We look for a change in volume per atom of −1.43 %, to within 0.10 %, among 8 cadmium-doped crystals, calculating the candidates one by one with PBEsol in Quantum ESPRESSO 7.5.

Earlier calculations provide the distance to the site's neighbours of every candidate. We collect them in the following table.

| candidate | crystal structure | defect | mean distance to neighbours (Å) |
|---|---|---|---|
| LiIn2AgTe4 | I-4 | Cd-doped, cell of 32 atoms | 2.8285 |
| LiZn3SbO6 | R-3c | Cd-doped, cell of 44 atoms | 2.3243 |
| YAgAu4 | F-43m | Cd-doped, cell of 24 atoms | 2.7208 |
| InPt3 | Cu3Au type | Cd-doped, cell of 32 atoms | 2.8247 |
| KCr2TlF6 | Fm-3m | Cd-doped, cell of 40 atoms | 3.0298 |
| Sc2GaN3 | I4/mmm | Cd-doped, cell of 30 atoms | 2.3642 |
| AlF3 | R-3c | Cd-doped, cell of 32 atoms | 2.0892 |
| Al3GaAs2P2 | Cm | Cd-doped, cell of 32 atoms | 2.5325 |

For cadmium-doped crystals, earlier results suggest that the change in volume per atom is mostly smaller where the distance to the site's neighbours is larger. We let this guide the search.

1. For the first candidate, Cd-doped InPt3, the calculation gives −0.10 %.
2. To bring the result down, we choose Cd-doped KCr2TlF6, whose distance to the site's neighbours is larger at 3.0298 Å. The calculation gives −1.44 %.

Its value matches the target of −1.43 % within the tolerance, so this is the crystal the search was meant to find.